Using PET-OMat-S in UPET 0.3.1, I look for the biaxial strain in the (001) plane at which ZrHf3O8 (Pmm2) reaches a volume per atom of 11.64 Å³, within 0.03 Å³. Available settings: -1.6, -0.8, 0, +0.8 and +1.6 %. Calculations at other settings are not possible.

Run one, at 0 %: 11.32 Å³. So far the result is too low. Because stretching a crystal usually gives it more volume, the next run used +0.8 %. It gives 11.47 Å³. Fitting a straight line to the last two runs, I expect the target near +1.71 %. The run at +1.6 %, the nearest option, gives 11.62 Å³. This result lies within the tolerance of the target, and I stop after three runs.